This section searches 11 crystals that contain molybdenum for a crystal with a density of states near the Fermi level of 0.34 states/eV per atom, allowing a deviation of 0.01 states/eV per atom. Calculations with optB88-vdW in VASP 6.6.1 are carried out for one candidate after another. The atomic positions and cell shapes were optimized in advance with another method, PBE+D3(BJ).

For all candidates, the mean atomic mass is available in advance, as shown below.

| candidate | structure | mean atomic mass (u) |
|---|---|---|
| VMoSeS3 | P3m1 | 54 |
| ReMoSe2S2 | P-6m2 | 84 |
| TaMoS4 | P-6m2 | 68 |
| NbMoSe3S | P3m1 | 76 |
| MoSnS4 | Cm | 57 |
| TaMoTeS3 | P3m1 | 83 |
| ReMoSe4 | P-6m2 | 100 |
| ReMoSe2S2 | P3m1 | 84 |
| TaMoSe2S2 | P3m1 | 83 |
| VMoS4 | P-6m2 | 46 |
| NbMoSe2S2 | P3m1 | 68 |

For crystals that contain molybdenum, earlier results show a general trend: where the mean atomic mass is higher, the density of states near the Fermi level is mostly higher. This trend guides the choice. For the first candidate, ReMoSe2S2 (P3m1), the calculated density of states near the Fermi level is 0.49 states/eV per atom. Since the result is above the target, a crystal with a lower mean atomic mass is chosen next. This is MoSnS4, whose mean atomic mass is 57 u, and its result is 0.34 states/eV per atom. Since this result is within the tolerance of the target value, the search among the candidates is complete.